## Selecting among crystals of space group Cm by maximum zone-centre phonon frequency without LO shift

Calculations with the unnamed code at the rVV10 level are applied to 11 crystals of space group Cm, one at a time, to find a crystal whose maximum zone-centre phonon frequency without LO shift is 626 cm⁻¹ within 40 cm⁻¹. For each of the candidates, the volume per atom has already been calculated in earlier work, and these values are collected in the table below.

| candidate | volume per atom (Å³) |
|---|---|
| Bi4TeSe5 | 31.434 |
| WMoTe2S2 | 22.970 |
| B3As | 13.000 |
| W3Te5S | 25.592 |
| Ge7SnO8 | 17.103 |
| Pb4NClF4 | 22.349 |
| Sb4TeSe5 | 29.251 |
| AlB2AsN2 | 14.501 |
| GaB2PN2 | 13.835 |
| ZrHf2Se4S2 | 24.926 |
| AlB2PN2 | 13.736 |

Earlier results for crystals of space group Cm show that those with a larger volume per atom mostly have a lower maximum zone-centre phonon frequency without LO shift, and this trend guided the choice of candidates.

Beginning with Sb4TeSe5, one obtains a maximum zone-centre phonon frequency without LO shift of 186 cm⁻¹.

The value lies below the target, which points to a candidate whose volume per atom is smaller. For WMoTe2S2, with 22.970 Å³, the result is 375 cm⁻¹.

Drawing a straight line through the two most recent results places the target at a volume per atom of roughly 14.629 Å³, which leads to AlB2AsN2 (14.501 Å³) and a result of 1184 cm⁻¹.

A straight line through the last two results puts the target at a volume per atom of about 20.342 Å³. Of the remaining candidates, Pb4NClF4 comes nearest with 22.349 Å³, and it gives 555 cm⁻¹.

Since the target is undershot, the next candidate is Ge7SnO8, whose volume per atom is smaller at 17.103 Å³, and it returns 631 cm⁻¹.

This crystal is therefore the one that was sought, and the search ended there.